Screening crystals of space group Cmmm by formation energy

Task: which of 13 crystals of space group Cmmm has a formation energy of -2.9737 eV/atom, within 0.1000 eV/atom? We calculate the formation energy with MACE-MPA-0 in MACE, one candidate at a time. For each candidate, the mean nearest-neighbour distance is known from earlier work. Here are the values.

| candidate | mean nearest-neighbour distance (Å) |
|---|---|
| HfWSi4 | 2.67 |
| VMo | 2.64 |
| HfSnS4 | 2.51 |
| TiTaO4 | 2.02 |
| ZrHfNi4Si4 | 2.39 |
| TaCo2Mo | 2.66 |
| Pd2Ru3Si3Ge2 | 2.57 |
| Mn2AlGa2 | 2.59 |
| PdIr3Si8 | 2.48 |
| TaW | 2.79 |
| Al7Cu | 2.73 |
| K3TaNb2O9 | 2.19 |
| ZnFe5 | 2.48 |

We use a trend from earlier results. In crystals of space group Cmmm, a larger mean nearest-neighbour distance usually comes with a higher formation energy.

For TaCo2Mo, the first candidate, the formation energy is -0.0276 eV/atom. The value is above the target. So the next crystal should have a smaller mean nearest-neighbour distance. TiTaO4 has 2.02 Å, and it gives -3.0213 eV/atom. This value is close enough to -2.9737 eV/atom. We have found our crystal.